**Determination of the strain along [110] under uniaxial stress yielding a specified mean nearest-neighbour distance for Al2SbAs (P-4m2)**

For Al2SbAs (P-4m2), the strain along [110] under uniaxial stress that brings the mean nearest-neighbour distance to 2.536 Å within 0.001 Å was sought through calculations with PBEsol in GPAW. Only the values -2, -1, 0, +1 and +2 % can be sampled in the calculations.

The calculation at 0 %, the first of the series, gave 2.533 Å. The result up to this point was too low. This, together with the fact that stretching a crystal usually moves its atoms apart, led to +2 % being calculated next, and 2.539 Å was obtained. A straight line through the last two runs reaches the target at about +1.0 %. The nearest available setting, +1 %, gave 2.536 Å. This result is within the tolerance, so the search was concluded.